Among 9 elemental crystals, one with a transverse speed of sound of 5.139 km/s to within 0.100 km/s is sought. Each candidate in turn is calculated with LDA in SIESTA 5.4.2.

The mean nearest-neighbour distance of every candidate is known from previous calculations and is collected in the following table.

```
candidate  structure  mean nearest-neighbour distance (Å)
Se            P3_121                               2.5085
W                bcc                               2.7151
As             Pm-3m                               2.7080
Si           diamond                               2.3462
Tc               fcc                               2.7010
Mg               hcp                               3.1172
Sn          P6_3/mmc                               2.8095
Nb               bcc                               2.8180
Si          P6_3/mmc                               2.3450
```

Earlier results for elemental crystals show that those with a larger mean nearest-neighbour distance mostly have a lower transverse speed of sound. This relation guides the choice among the candidates.

1. The search starts with Mg, which gives 3.530 km/s.
2. The result is too low. The next candidate therefore has a smaller mean nearest-neighbour distance: Sn, at 2.8095 Å, which gives 2.056 km/s.
3. The value for Sn departs from the target, which the rule of thumb did not predict. The mean nearest-neighbour distance is thus not all that counts, and the search proceeds. To raise the value, a crystal with a smaller mean nearest-neighbour distance is needed. Si (P6_3/mmc), with 2.3450 Å, gives 5.088 km/s.

This crystal meets the target, and the search ends after three runs.